For RuAs4 (P2_1/c), the biaxial strain in the (100) plane giving a mean nearest-neighbour distance of 2.4397 Å within 0.0020 Å is located with PBE calculations in CP2K 2026.2. Computations were restricted to -2, -1, 0, +1 and +2 %.

The first run, at 0 %, gives 2.4625 Å. Because stretching a crystal usually moves its atoms apart, a value that is too high calls for −1 %. This gives 2.4514 Å. From a straight line through the last two results, the target lies at about −2.1 %. We run at −2 %, the nearest setting available, and obtain 2.4410 Å. The target of 2.4397 Å is thus met within tolerance, after three runs.